Adjusting the pressure to obtain the required lattice parameter a in NaBr (rock salt)

For NaBr (rock salt), the pressure is sought at which the lattice parameter a equals 5.768 Å within 0.010 Å. The search uses CHGNet 0.3.0+D3(BJ) as implemented in the chgnet package. Calculations can be run only at the following settings: 0, 1.5, 3 and 6 GPa.

At 0 GPa, the starting point, the result is 5.896 Å.

The value so far is too high. Since pressure usually shortens the lattice parameters, the next setting lies on the side this indicates, and 3 GPa gives 5.712 Å.

Fitting a straight line to the last two results puts the target at roughly 2.1 GPa. The closest setting that can be used is 1.5 GPa, and it gives 5.764 Å.

This run, at 1.5 GPa, gives 5.764 Å, which is close enough to 5.768 Å. The search took three runs.